The task is to find the thickness of a film with (10-11) faces at which CaMg2Sb2 (P-3m1) has a minimum direct gap of 1.080 eV, within 0.002 eV, using PBEsol in the unnamed plane-wave code. Calculations are available only at the following settings: 7.1, 10.6, 14.2 and 17.7 Å.

A first run is made at 17.7 Å. It gives 0.957 eV.

A value that is too low at an extreme setting leaves one direction open. The search moves to 10.6 Å, which gives 1.080 eV. This meets the target of 1.080 eV: 10.6 Å gives 1.080 eV, after two runs.